Problem: which of 9 crystals of space group I-4 has a formation energy of -2.45 eV/atom, within 0.09 eV/atom? The formation energy is calculated with PBEsol in CP2K, one candidate at a time. From earlier calculations, the candidates have the volumes per atom shown in the table.

```
candidate	volume per atom (Å³)
Li2AlInTe4	31.504
YTlGe2N4	14.621
Ga4SbAs5	25.388
SrCaTiPtO6	11.778
Al4GaSb5	29.910
LiZnPS4	20.858
NaLaHfSnO6	13.127
CdAgAuSiS4	21.618
LuV2BiO8	12.084
```

Since earlier results for crystals of space group I-4 mostly pair a larger volume per atom with a higher formation energy, this trend directs the search.

The search begins with Li2AlInTe4, which gives -0.60 eV/atom. That is too high, so a crystal with a smaller volume per atom comes next: LiZnPS4, with a volume per atom of 20.858 Å³. It gives -0.69 eV/atom. Above the target: a smaller volume per atom is needed, and LuV2BiO8, at 12.084 Å³, gives -2.47 eV/atom. That matches the target of -2.45 eV/atom, and the search stops after three runs.